# Locating the biaxial strain in the (11-20) plane at which LaLuO3 (P3m1) attains a target density

Using VASP at the PBEsol level, we search for the biaxial strain in the (11-20) plane at which LaLuO3 (P3m1) attains a density of 8.413 g/cm³, to within 0.010 g/cm³. Runs are available exclusively at -1.6, -0.8, 0, +0.8 and +1.6 %, and no intermediate settings were examined.

The search begins at +0.8 %, where the value is 8.351 g/cm³. The present value is too low. Because stretching a crystal usually lowers its density, the appropriate next setting is -0.8 %, and this yields 8.475 g/cm³. A linear estimate based on the last two runs places the target near 0.00 %. The closest setting available is 0 %, which yields 8.412 g/cm³. As this matches 8.413 g/cm³ within the tolerance, the procedure is complete after three runs.